### Finding the strain along [010] under uniaxial stress at which SiGeO4 (Cmmm) has the required band gap

PBEsol calculations in VASP 6.6.1 are used to find at which strain along [010] under uniaxial stress the band gap of SiGeO4 (Cmmm) equals 2.86 eV, within 0.01 eV. Calculations can be carried out only at the following settings: 0, +1, +2 and +3 %.

The search starts at 0 %, which gives 3.04 eV. With the first run at the end of the available range and its result too high, all remaining candidates lie on one side. +1 % is tried next and gives 2.95 eV. Using a straight line through the last two runs, the estimate is about +2.0 %. The nearest setting, +2 %, yields 2.86 eV. This meets the target of 2.86 eV within the tolerance, and no further runs are needed after three runs.